The task is to find the pressure at which the density of states near the Fermi level of RuPBr (P-6m2) reaches 0.744 states/eV per atom, within 0.001 states/eV per atom. We answer this with LDA calculations in SIESTA. We did not relax the structures with the same method. They had already been relaxed with rVV10. The settings we are able to run are 0, 0.5, 1 and 1.5 GPa, and no others.

We start at 0 GPa and get 1.769 states/eV per atom. The first run used the setting at one end of the range, and its result was already too high. That leaves only the settings on one side, so the next run uses 0.5 GPa, which gives 0.758 states/eV per atom. The last step went the right way but not far enough, so we go further, to 1.5 GPa. That gives 0.743 states/eV per atom. This value is close enough to the target, and we stop after three runs.